For SiO2 (P3_121), the strain along [0001] under uniaxial stress is sought at which the volume per atom equals 12.966 Å³ within a tolerance of 0.020 Å³. The volume per atom is calculated with PET-MAD-S 1.6 using UPET 0.3.1. Calculations are available only at 0, +1.2, +2.4 and +3.6 %.

The first run, at 0 %, gives 12.655 Å³. Stretching a crystal usually gives it more volume, as is known. As the value so far is too low, the search continues with +2.4 %, which produces 12.861 Å³.

A straight line through the last two runs reaches the target at about +3.6 %. The nearest available setting lies at +3.6 %, where the result is 12.975 Å³. With this result inside the tolerance, the search is complete after three runs.